I searched for the biaxial strain in the (001) plane at which the volume per atom of SiSe2 (Ibam) is 28.847 Å³, give or take 0.080 Å³, using r2SCAN+D3(BJ) in VASP 6.6.1. Runs are possible at -1.5, -0.75, 0, +0.75 and +1.5 % and at no setting in between.

I started at 0 %, which gave 27.972 Å³. With the current value too low, and given that stretching a crystal usually gives it more volume, the sensible next step was +1.5 %. It produced 28.804 Å³. This lands close enough to the target of 28.847 Å³, and the search ended after two runs.